Goal: pick, from 14 films that contain antimony, a crystal with a work function of 4.73 eV within 0.05 eV. The work function comes from PBEsol runs in VASP, one candidate at a time.

The following table gives the mean nearest-neighbour distance of the candidates, taken from earlier calculations.

| candidate | crystal structure | film | mean nearest-neighbour distance (Å) |
|---|---|---|---|
| Al3Sb2N(110) | – | 13 Å, N at the surface | 2.3324 |
| In2SbAs(010) | Cm | 8.5 Å | 2.7484 |
| VSbSe4(110) | Imma | 7.7 Å | 2.4373 |
| LuScNi2Sb2(11-20) | R3m | 6.5 Å | 2.5594 |
| Al2SbAs(010) | Cm | 5.3 Å | 2.6784 |
| Sb2Te3(010) | Immm | 9.4 Å | 2.9833 |
| GaInSb2(010) | Cm | 8.6 Å | 2.7857 |
| LiLaSb2(100) | P4/nmm | 4.3 Å | 2.7990 |
| WSbP(010) | Cmc2_1 | 18.1 Å | 2.4699 |
| SbO2(110) | C2/c | 10.1 Å | 1.9812 |
| ScNi2Sb(110) | Heusler | 6.5 Å | 2.6043 |
| SnSb(001) | rock salt | 6.1 Å | 2.9153 |
| Mg4Sb2O(001) | I4/mmm | 21.6 Å | 2.3956 |
| Fe2Sb3As(010) | – | 13 Å, As at the surface | 2.4332 |

Earlier results for films that contain antimony show that a larger mean nearest-neighbour distance mostly goes with a smaller work function. This guides the choice of the next candidate. We start with GaInSb2(010), which gives 4.36 eV. That is too low, so the next candidate has a smaller mean nearest-neighbour distance: ScNi2Sb(110), at 2.6043 Å. It gives 3.99 eV. The value for ScNi2Sb(110) goes the wrong way despite its mean nearest-neighbour distance. The rule of thumb has limits, and the search carries on. To raise the value, we pick a crystal with a smaller mean nearest-neighbour distance, Al3Sb2N(110) at 2.3324 Å. It gives 4.73 eV. The result lies within the tolerance, so this is the crystal we look for, found after three runs.